Matching a desired formation energy among crystals that contain magnesium

Among 10 crystals that contain magnesium, the search looks for one whose formation energy comes to −1.351 eV/atom, give or take 0.050 eV/atom, calculating candidates one by one with PBE in VASP 6.6.1.

Each candidate's mean nearest-neighbour distance has been calculated before, and those values are collected below.

\begin{tabular}{lr}
\hline
candidate & mean nearest-neighbour distance (Å) \\
\hline
Mg2Zn2SiSnO8 (Imm2) & 1.8929 \\
MgGe2O5 (Cmcm) & 1.8858 \\
Mg2Zn3Cd2Te7 (R3m) & 2.7360 \\
MgCd2GeO4 (Amm2) & 2.0392 \\
Mg2Zn5CdTe8 (R3m) & 2.7086 \\
Mg4PdO6 (R-3c) & 2.0250 \\
Mg2Zn3CdSe5S (P3m1) & 2.5163 \\
MgSnO2 (Cm) & 1.9882 \\
MgCuSbBr (P4/mmm) & 2.6758 \\
K2MgPbO4 (F-43m) & 2.3910 \\
\hline
\end{tabular}

Past results for crystals that contain magnesium suggest that a larger mean nearest-neighbour distance mostly comes with a higher formation energy. The search leans on that tendency when picking candidates.

For Mg2Zn5CdTe8, the first crystal tried, the result is −0.549 eV/atom. That is too high, so the next candidate should have a smaller mean nearest-neighbour distance: K2MgPbO4, with 2.3910 Å. It gives −1.317 eV/atom. That falls inside the tolerance, so this is the crystal the search set out to find.